### A search among crystals of three elements for a chosen longitudinal speed of sound

I searched 9 crystals of three elements for a longitudinal speed of sound of 6.18 km/s, allowing 0.08 km/s. The calculations were made with LAK in VASP, one candidate after another. For each candidate, the mean nearest-neighbour distance has been calculated previously and is given in the following table.

| candidate | structure | mean nearest-neighbour distance (Å) |
|---|---|---|
| HfPtSi | half-Heusler | 2.64 |
| KPbCl3 | cubic perovskite | 3.08 |
| YGaN2 | P-4m2 | 2.09 |
| SrZrO3 | cubic perovskite | 2.26 |
| HfSiC2 | P-4m2 | 2.01 |
| KNbO3 | R3m | 2.05 |
| CsAlO2 | Fd-3m | 2.17 |
| BaHF | half-Heusler | 2.73 |
| Al3Sb2As | P3m1 | 2.60 |

To choose the next candidate, I relied on earlier results for crystals of three elements: those with a larger mean nearest-neighbour distance mostly show a lower longitudinal speed of sound.

For HfPtSi, the first candidate, the result was 4.76 km/s. To bring the value up, the next crystal needed a smaller mean nearest-neighbour distance. I took CsAlO2, with 2.17 Å, and the result was 6.18 km/s. That result identifies the crystal I was looking for, and no further candidates were examined.